Among crystals that contain lanthanum: which crystal has the volume per atom we need

The task: among 13 crystals that contain lanthanum, find one whose volume per atom is 24.02 Å³, within 0.70 Å³. We run LDA in Quantum ESPRESSO for one crystal at a time.

We do not need to calculate the mean atomic mass. It is known for all candidates:

| candidate | structure | mean atomic mass (u) |
|---|---|---|
| LaPbTe2 | P4/mmm | 150.33 |
| LaSi | Pnma | 83.50 |
| La2AlRuO6 | P4/mmm | 50.19 |
| LaRh2Si2 | I4/mmm | 80.18 |
| La2AlFeO6 | P4/mmm | 45.66 |
| LaTiSi2 | Pmn2_1 | 60.74 |
| LaVO4 | I4_1/amd | 42.31 |
| LaNi2P2 | I4/mmm | 63.65 |
| La3Si2 | P4/mbm | 94.58 |
| La2TiVO6 | Fm-3m | 47.26 |
| La4AsP3 | Pm-3m | 90.44 |
| LaSnPb2 | P4/mmm | 168.00 |
| LaAlS3 | cubic perovskite | 52.41 |

Among crystals that contain lanthanum, a higher mean atomic mass mostly goes with a larger volume per atom, according to earlier results. That helps us pick the next candidate.

The first candidate is LaVO4. Its volume per atom comes out as 14.55 Å³. That is too low. So next we pick a crystal with a higher mean atomic mass: La4AsP3, at 90.44 u. It gives 26.62 Å³. From the last two results, a straight line points to a mean atomic mass of roughly 80.07 u. We take LaRh2Si2, with 80.18 u, as the closest. It gives 16.82 Å³. A linear estimate through the last two points gives a mean atomic mass of about 87.72 u. Among the remaining crystals, LaSi is nearest (83.50 u). We get 24.25 Å³. So the search ends here, after four runs. This is the crystal we wanted.